We search among 10 crystals of space group C2/m that contain silicon for one with a density of states near the Fermi level of 0.460 states/eV per atom within 0.020 states/eV per atom, computing one candidate after the other with PBE in FLEUR. The structures come from a prior relaxation with PBEsol. The table below lists the known mean atomic mass of each candidate.

```
candidate,mean atomic mass (u)
ZrHfCo4Si4,62
WMoSi4,65
ZrNbCo4Si4,53
Ni4SiGe,56
Pt4SiGe,147
CrWSi4,58
ZrTiCo4Si4,49
WMo2Si2Ge4,80
Ti2SiGe,49
SiSnPb,118
```

To choose candidates, we use a trend from earlier results: among crystals of space group C2/m that contain silicon, a higher mean atomic mass mostly comes with a lower density of states near the Fermi level.

We start with ZrNbCo4Si4, which gives 0.486 states/eV per atom. The value lies above the target, so the next candidate has a higher mean atomic mass: CrWSi4 at 58 u, giving 0.122 states/eV per atom. That is too low, so we take a crystal with a lower mean atomic mass: Ni4SiGe, with 56 u. It gives 0.387 states/eV per atom. The results so far and the search rule put the mean atomic mass of the wanted crystal between 53 u and 56 u. No untried candidate falls in that range, so the search ends without a match. The closest result belongs to ZrNbCo4Si4, with 0.486 states/eV per atom.